**Selection among crystals that contain gold by mean nearest-neighbour distance**

The question is which of 8 crystals that contain gold has a mean nearest-neighbour distance of 2.8586 Å, within 0.0200 Å. The mean nearest-neighbour distance is calculated for one candidate at a time with PET-OMAD-S in UPET 0.3.1. The following table lists each candidate with its mean atomic mass.

```
candidate    structure  mean atomic mass (u)
Ca2AuN            Cmcm                    73
Lu4Ag2AuPt        R-3m                   163
Au2SiP2           Cmcm                    97
ScInAu2        Heusler                   138
AlGaAu2Se4         I-4                   101
Li2AgAu        Heusler                    80
In2AgAuSn         Amm2                   131
GaAu3       Cu3Au type                   165
```

Among crystals that contain gold, a higher mean atomic mass mostly goes with a larger mean nearest-neighbour distance. This rule comes from earlier results. It is used to pick the next candidate.

The search starts with AlGaAu2Se4. The result is 2.4612 Å.

The result falls short. Next comes GaAu3, with a higher mean atomic mass of 165 u. The calculation gives 2.8692 Å.

This crystal is the one that was looked for.